# A target band gap sought within crystals that contain cadmium

This entry records the search for a crystal, among 11 crystals that contain cadmium, with a band gap of 0.7 eV, within 0.1 eV. The band gap is calculated with PBE in GPAW 26.7.0, one candidate at a time. The crystal structures had been relaxed with PBEsol before these calculations were performed.

The following table lists the candidates together with their mean atomic mass, which is already known.

```
candidate            mean atomic mass (u)
Zn2CdP2 (P-42m)                     61.02
CeIn3Cd2Rh (P-4m2)                 116.04
CdGeAsP (R3m)                       72.73
Mg2Cd2SiGeO8 (Imm2)                 35.87
MgCdNF (P3m1)                       42.43
MgCd5S6 (P3m1)                      64.89
Mg2Zn3CdS6 (P3m1)                   45.79
InCd2AgS4 (Pmn2_1)                  71.97
Cd4Se3S (Pm)                        89.83
Ta3Cd2 (P4/mbm)                    153.53
CdF2 (rutile)                       50.14
```

The search is guided by earlier results for crystals that contain cadmium: in these, a higher mean atomic mass is mostly accompanied by a smaller band gap.

The initial calculation, for CeIn3Cd2Rh, returns 0.0 eV.

Too low. The search turns to Cd4Se3S, whose mean atomic mass of 89.83 u is lower, and finds 0.7 eV.

This is close enough to the target of 0.7 eV, and the search concludes with this crystal after two runs.